The search covers 13 crystals of four elements, looking for one with a minimum direct gap of 1.54 eV, within 0.10 eV. Each candidate is calculated separately with HSEsol in VASP. Before these calculations, the crystal structures were relaxed with PBEsol. The following table lists the known mean atomic mass of each candidate.

| candidate | structure | mean atomic mass (u) |
|---|---|---|
| ZrHfSn2O8 | Pm | 52.9 |
| CdPb2SeS2 | P3m1 | 111.7 |
| Y2HfSiO7 | Cm | 45.1 |
| MgZnCd2O4 | P3m1 | 47.3 |
| AlGaInSb3 | P3m1 | 96.1 |
| YGa2InO6 | P-3m1 | 43.9 |
| InCuSeS | Pmm2 | 72.3 |
| SnBN2Cl | I-4m2 | 38.6 |
| Y6ScInN8 | C2/m | 50.3 |
| AlInSbP | Pmm2 | 73.6 |
| KAs4IO6 | P6/mmm | 46.8 |
| Zn4CdSe4S | Imm2 | 72.2 |
| TiSnPb2O6 | R3m | 67.7 |

The search is guided by earlier results for crystals of four elements, in which a higher mean atomic mass usually came with a smaller minimum direct gap.

The search starts with SnBN2Cl, whose minimum direct gap turns out to be 2.54 eV.

The result lies above the target. We move to a crystal with a higher mean atomic mass, Y6ScInN8 (50.3 u), and get 1.58 eV.

This is the crystal the search was looking for, found after two runs.